Screening crystals that contain tin by volume per atom

Task: among 9 crystals that contain tin, find one with a volume per atom of 34.63 Å³ to within 0.60 Å³. Candidates are calculated one after another with PBEsol in VASP. For guidance, the mean atomic mass of each candidate, already known:

```
candidate       structure  mean atomic mass (u)
Sr2RuSnO6          P4/mcc                  49.1
GeSnS2             P4/mmm                  63.9
Ge3SnO8                C2                  38.7
SnSe2              C222_1                  92.2
HfSi2Ge2Sn3O16       Pmm2                  41.3
Hf4Hg3SnO12          Im-3                  81.3
Sr3HfSn2S9           Cmmm                  64.5
PtSn3Te8            P-3m1                 131.0
CaSn3S4             Pm-3m                  65.6
```

The choice is guided by earlier results for crystals that contain tin, where a higher mean atomic mass mostly came with a larger volume per atom.

We started with GeSnS2. Its volume per atom comes out at 21.47 Å³.

Too low, so we chose SnSe2, with a higher mean atomic mass of 92.2 u. It gives 34.22 Å³.

So this crystal is the one the search was after. Done after two runs.